**Search for the share of Fe replaced by W that sets the mean nearest-neighbour distance of Fe4Ni (Fmmm)**

At what share of Fe replaced by W does the mean nearest-neighbour distance of Fe4Ni (Fmmm) reach 2.53 Å, within 0.01 Å? Calculations with PBEsol in VASP 6.6.1 are used to answer this. Calculations are available only at 0, 12.5, 50, 87.5 and 100 %.

The first run, at 0 %, gives 2.41 Å.

The value from the first run, at the end of the range, is too low. The search therefore continues on the one remaining side with 12.5 %, which yields 2.43 Å.

A linear estimate from the last two runs places the target near 75 %. The closest setting that can be run is 87.5 %, and it gives 2.58 Å.

From a linear estimate through the last two points, the target lies at about 62 %. The run at the nearest available setting, 50 %, gives 2.53 Å.

This meets the target of 2.53 Å within the tolerance, and no further runs are needed.